For ScN (rock salt), the share of Sc replaced by In was sought at which the volume per atom equalled 11.39 Å³ to within 0.08 Å³. The volume per atom was calculated with PBEsol using VASP. Runs were possible only at the following settings: 0, 25, 50, 75 and 100 %.

At 0 %, the initial calculation yielded 11.18 Å³.
Because the opening run sat at an extreme of the range and its result fell short of the target, the search continued from the one side left open. Setting 25 % was tried next and yielded 11.57 Å³.
No available setting met the tolerance. The target, 11.39 Å³, fell between the results at 0 % and 25 %, and of these 25 % came nearest, giving 11.57 Å³. Linear interpolation between them suggested a setting of about 13 %.